### Finding a crystal with a wanted maximum zone-centre phonon frequency without LO shift among crystals that contain palladium

There are 13 crystals that contain palladium to choose from, and the one wanted has a maximum zone-centre phonon frequency without LO shift of 411 cm⁻¹, to within 9 cm⁻¹. Its maximum zone-centre phonon frequency without LO shift is found by calculations with PBEsol in CP2K, done for one candidate after another. The mean atomic mass of each candidate is already known and is listed in the table below.

```
candidate              mean atomic mass (u)
LiAl2Pd (Heusler)                        42
PdSnBr6 (R-3)                            88
PdPb2O3 (Immm)                           95
NiPdSi (half-Heusler)                    64
Cs2PdI6 (I4/mmm)                        126
TiPdGe (half-Heusler)                    76
PdBi (NiAs type)                        158
BaPd2GeP (P4mm)                          91
AlCuAgPd (F-43m)                         76
CuPd (CsCl type)                         85
LiPd2Sn (Heusler)                        85
MnPdSb (half-Heusler)                    94
Ni2Pd2Si3Ge (Pm)                         61
```

Among crystals that contain palladium, the maximum zone-centre phonon frequency without LO shift has mostly been found to decrease as the mean atomic mass becomes higher in earlier results, so this helped decide which candidate to try next.

1. The first candidate is AlCuAgPd, and its maximum zone-centre phonon frequency without LO shift comes out as 259 cm⁻¹.
2. This is too low, so the next candidate has a lower mean atomic mass: LiAl2Pd, with 42 u. It gives 429 cm⁻¹.
3. The value is too high. The next choice is therefore Ni2Pd2Si3Ge, which has a higher mean atomic mass of 61 u, and its result is 410 cm⁻¹.

Since this lies within the tolerance, this crystal is the one being searched for.